Among 12 films that contain niobium, which one has a surface energy of 1.313 J/m², within 0.100 J/m²? PBE calculations in VASP 6.6.1 are run for one candidate at a time. From earlier calculations, the candidates have the following values of mean nearest-neighbour distance.

```
candidate       crystal structure    film  mean nearest-neighbour distance (Å)
Nb2WMo2(110)                 C2/m   8.5 Å                               2.6380
TiNb(100)                    Cmmm   9.8 Å                               2.7559
NbMoAs4(100)                 C2/m   4.2 Å                               2.6366
Ta2NbC3(10-10)              P-3m1   8.2 Å                               2.0898
TaNb2(001)                   Fmmm   7.0 Å                               2.8100
Nb2CN(11-20)                 P3m1   5.0 Å                               2.0081
NbW2(001)                  I4/mmm  14.5 Å                               2.7234
TiNbO4(010)                  Cmmm   6.8 Å                               1.9239
NbW(010)                     Cmmm  20.5 Å                               2.7691
Ta2NbSiC2(110)               I4mm   4.4 Å                               2.1644
NbVC2(110)                 P4/mmm   6.5 Å                               2.0972
TiTaNbC3(010)                Imm2   8.9 Å                               2.1310
```

Among films that contain niobium, those with a larger mean nearest-neighbour distance mostly have a higher surface energy. The search uses this.

The search starts with Ta2NbSiC2(110). The result is 1.800 J/m². That is too high. So the next candidate has a smaller mean nearest-neighbour distance: Nb2CN(11-20), with 2.0081 Å. It gives 1.313 J/m². This is the crystal searched for. The search ends.